A search over thickness of a film with (110) faces for a given surface energy in Mg2ZnCdO4 (P4mm)

For Mg2ZnCdO4 (P4mm), we look for the thickness of a film with (110) faces that brings the surface energy to 0.618 J/m², allowing a tolerance of 0.006 J/m². Each run is a calculation with PBE in VASP 6.6.1. It is worth stating the constraint explicitly: the only settings available for runs are 4.4, 6.6, 8.9 and 11.1 Å.

The first run, at 8.9 Å, gives 0.514 J/m². The value is below the target. With a single point the direction is not yet known, so a second run follows at 4.4 Å. It gives 0.621 J/m². This result is within the tolerance, so the search is finished.